### Matching a wanted Young's modulus within crystals of space group R3

To find which of 8 crystals of space group R3 reaches a Young's modulus of 34 GPa (within 8 GPa), I ran r2SCAN in the unnamed plane-wave code on one candidate after another.

For each candidate, the volume per atom is known from earlier calculations and is shown below.

<table>
<tr><th>candidate</th><th>volume per atom (Å³)</th></tr>
<tr><td>Cd6Se5S</td><td>28.25</td></tr>
<tr><td>Zn6Se5S</td><td>22.20</td></tr>
<tr><td>ScFeBi2O6</td><td>13.17</td></tr>
<tr><td>ScGaIn2O6</td><td>11.60</td></tr>
<tr><td>ScAl3O6</td><td>9.21</td></tr>
<tr><td>ScGa3O6</td><td>10.14</td></tr>
<tr><td>Hg6Se5S</td><td>28.95</td></tr>
<tr><td>ScAlGaInO6</td><td>10.57</td></tr>
</table>

For crystals of space group R3, earlier results show that those with a larger volume per atom mostly have a lower Young's modulus, so I used that to guide the choice.

First I calculated ScAlGaInO6 and got 251 GPa. With the value too high, the next candidate is Cd6Se5S, with a larger volume per atom (28.25 Å³). It yields 42 GPa. This is the one, and the search ends here.